This section looks for a density of states near the Fermi level of 0.28 states/eV per atom, within 0.02 states/eV per atom, among 13 crystals of space group P2/m. We compute the density of states near the Fermi level of each candidate separately, with WC in SIESTA.

The known mean atomic mass of the candidates is as follows.

| candidate | mean atomic mass (u) |
|---|---|
| FeNi | 57.3 |
| NbWMo2 | 117.2 |
| BaLaSi4 | 64.8 |
| HfNb2MoN4 | 64.5 |
| CaAl2C2 | 23.6 |
| HfMo3N4 | 65.3 |
| NiRu2Mo | 89.2 |
| TaNbMo2 | 116.4 |
| Li2CoGeO4 | 26.2 |
| BaNaSi4 | 45.4 |
| NiMo | 77.3 |
| CaGa2C2 | 40.7 |
| WMoN | 97.9 |

Earlier results for crystals of space group P2/m show that those with a higher mean atomic mass mostly have a higher density of states near the Fermi level. This guides the choice of candidate.

For NiRu2Mo, the first candidate, the density of states near the Fermi level is 1.19 states/eV per atom. Since the result is too high, CaAl2C2 comes next. Its mean atomic mass of 23.6 u is lower. The calculation gives 0.27 states/eV per atom. This is the crystal that was sought.